The search covers 14 crystals of space group P6_3/mmc, looking for one with a shear modulus of 546.66 GPa, within 9.00 GPa. Each candidate is calculated separately with r2SCAN in VASP. Earlier calculations give the volume per atom of each candidate, as listed below.

```
candidate  volume per atom (Å³)
C                          5.67
MoN2                       9.47
Hf3AlC2                   15.19
WN2                        9.51
TiAs                      17.30
KTaO2                     12.60
CsHgSb                    40.84
Ti3AlC2                   12.69
BaAgAs                    27.81
SrO                       20.43
Rh                        13.79
KHgSb                     34.68
SrGa2P2                   22.39
AlN                        9.68
```

Earlier results for crystals of space group P6_3/mmc show that those with a larger volume per atom mostly have a lower shear modulus. This guides the choice of the next candidate.

First up is SrGa2P2, which gives 53.48 GPa.

That is too low, so the next candidate should have a smaller volume per atom: C, at 5.67 Å³. It gives 552.01 GPa.

The value lies within the tolerance, which makes this crystal the answer to the search.